### W2Sn2Te3S5 (P3m1): finding the biaxial strain in the (0001) plane that gives a wanted strain normal to the plane

We looked for the biaxial strain in the (0001) plane at which the strain normal to the plane of W2Sn2Te3S5 (P3m1) comes to -0.568 %, allowing a tolerance of 0.050 %. Each run used rev-vdW-DF2 in VASP 6.6.1. Calculations are available only at the following settings: -1, -0.5, +0.5 and +1 %.

At +0.5 %, the starting point, the result is -0.257 %. The value so far is too high. Since a crystal that is stretched in a plane usually gets thinner across it, the next setting to try is +1 %, which gives -0.565 %. With -0.565 % at +1 %, the target of -0.568 % is met. In total the search used two runs.